Screening crystals of three elements for a target volume per atom

Using PET-MAD-S 1.6+D3(BJ) in UPET 0.3.1, we calculate the volume per atom of 11 crystals of three elements in sequence until one reaches 22.60 Å³ within 1.00 Å³.

The table lists each candidate with its known mean atomic mass.

| candidate | mean atomic mass (u) |
|---|---|
| Cs5Ca2As3 (I4/mmm) | 97 |
| TaBiF8 (Cmmm) | 54 |
| HfSnS4 (P2/m) | 71 |
| Cs2HgS2 (Pbam) | 106 |
| LiAgCl2 (Pmn2_1) | 46 |
| GeSn3O8 (C2/m) | 46 |
| Zn2CdSe3 (Imm2) | 80 |
| YNiSb (half-Heusler) | 90 |
| ZrHf3O8 (P-42m) | 63 |
| Al2TeSe (R3m) | 65 |
| NaLi3H4 (Pm-3m) | 6 |

Prior data on crystals of three elements link a higher mean atomic mass with a larger volume per atom in most cases. This relation directs the search.

1. For Zn2CdSe3, the first candidate, the volume per atom comes out as 24.16 Å³.
2. The result exceeds the target. We turn to HfSnS4, whose mean atomic mass is lower at 71 u, and obtain 22.72 Å³.

This is the crystal sought, and the search ends after two runs.